## Tuning the band gap of SiGeP2 (single layer) by share of Ge replaced by Sn

At which share of Ge replaced by Sn does the band gap of SiGeP2 (single layer) reach 2.604 eV, within 0.030 eV? Calculations with PBE0@PBE in GPAW answer the question. The calculations start from structures that had already been relaxed with PBEsol. Calculations are available only at 0, 33.3, 66.7, 83.3 and 100 %.

A first run at 83.3 % yields 2.728 eV.

As the value exceeds the target and the direction is not yet known, the next run is at 66.7 %. It gives 2.841 eV.

The last step went the wrong way, so the next run is at 100 %, on the other side. It gives 2.612 eV.

Since the value is now within the tolerance, no further runs are needed. The search took three runs in all.

The following table gives every run mentioned above, listed in the order they were made.

```
share replaced (%)	band gap (eV)
83.3	2.728
66.7	2.841
100	2.612
```